Calculations with PBE in GPAW were used to determine at which biaxial strain in its plane the density of states near the Fermi level of CuTe (single layer) came to 0.411 states/eV per atom, within 0.005 states/eV per atom. The calculations were restricted to the settings 0, +1.5, +3 and +4.5 %, and no other values were accessible.

The search began at 0 %, which gave 0.351 states/eV per atom. Since the first run was at the limit of the range and gave too low a value, every remaining candidate lay on one side of it. The following run used +1.5 % and returned 0.377 states/eV per atom.

A straight line through the last two runs reached the target at about +3.5 %. The nearest available setting was +3 %, which gave 0.411 states/eV per atom. This met the target within the tolerance, which concluded the search.